Take TaSi2 (P6_222). Which biaxial strain in the plane normal to [001] gives it a volume per atom of 14.99 Å³, to within 0.07 Å³? We'll find out by running PBE in the unnamed plane-wave code. We can't pick any setting we like. We can run at -3.38, -1.75, 0, +1.59 and +2.28 %, and only there.

Start with 0 %. It comes out at 14.66 Å³.

Our value is too low. Because stretching a crystal usually gives it more volume, the next step is +1.59 %. It gives 15.04 Å³.

Close enough to 14.99 Å³. We can stop.

Interpolating between runs, exactly 14.99 Å³ would come at roughly +1.381 %.